Calculations with PBE in VASP are used to identify, among 13 crystals that contain vanadium, a crystal with a volume per atom of 14.10 Å³, within 0.80 Å³. Candidates are taken one at a time. The table below lists each candidate together with its mean atomic mass, which is already known.

| candidate | mean atomic mass (u) |
|---|---|
| Hf9V4Si (P6_3/mmc) | 131.3 |
| V4Fe4Ge7 (I4/mmm) | 62.4 |
| VCoP (Pnma) | 46.9 |
| V2Ga3Cd9 (P-3m1) | 94.5 |
| Sr2VAlO6 (P4/mmm) | 34.9 |
| Cs4V2Ga7 (R-3m) | 86.3 |
| VMnGaSn2 (Cmce) | 82.6 |
| Sc5V2C7 (Cmmm) | 29.3 |
| Ta3VS10 (P4mm) | 65.3 |
| Hf2VNi7 (P-1) | 81.9 |
| Ti2NbVO8 (Pmmm) | 30.6 |
| VCdSO2 (P4/mmm) | 45.5 |
| HfTi2VO8 (Cm) | 37.8 |

For crystals that contain vanadium, a higher mean atomic mass has in earlier results usually been accompanied by a larger volume per atom. The next candidate was selected accordingly.

The search begins with HfTi2VO8, which gives 12.69 Å³. To raise the result, a candidate with a higher mean atomic mass is selected: VCdSO2 (45.5 u), giving 14.33 Å³. As the result lies within the tolerance, the search ended with this crystal.